Which biaxial strain in the (001) plane brings the in-plane stress of PtSn4 (Ccce) to 1.0 GPa, give or take 0.3 GPa? The answer comes from PBEsol calculations in VASP. At present, the runs are limited to -2, -1, +1 and +2 %.

The first run, at -1 %, gives -1.5 GPa. So far the result is too low, and more stretching needs more tensile stress. This points to +2 % as the next setting. It gives 2.3 GPa. Drawing a straight line through the last two results puts the target near +1.0 %. The closest setting on offer, +1 %, gives 1.2 GPa. Since this lies within the tolerance of the target, no further runs are needed.